The longitudinal speed of sound across crystals that contain europium and the search for a chosen value

The question addressed here is which of 10 crystals that contain europium has a longitudinal speed of sound of 4.1 km/s, within 0.1 km/s. The longitudinal speed of sound is calculated with SevenNet-0 in SevenNet for one candidate at a time.

For each of the candidates, the volume per atom is known from previous calculations, as summarised in the table that follows.

```
candidate   structure  volume per atom (Å³)
Eu2TeSe          R-3m                32.329
Ca2Eu2As2O     I4/mmm                24.043
Eu3GaO          Pm-3m                24.473
KEuHfNbO6    P4_2/mmc                13.790
Eu2SeO           R-3m                22.316
EuScMn4P4        P2/m                16.014
EuZn2AsP         P3m1                21.030
EuSnAsN          P3m1                23.378
SrEuNF            R3m                18.467
SrEuSe2        P4/mmm                30.365
```

Previous results for crystals that contain europium suggest an opposing trend: where the volume per atom is larger, the longitudinal speed of sound is mostly lower, and the search draws on this.

For the first candidate, EuSnAsN, the result is 3.0 km/s. The result is too low, so a candidate with a smaller volume per atom is needed, and SrEuNF, at 18.467 Å³, gives 4.1 km/s. This crystal thus meets the target of 4.1 km/s, which concludes the search.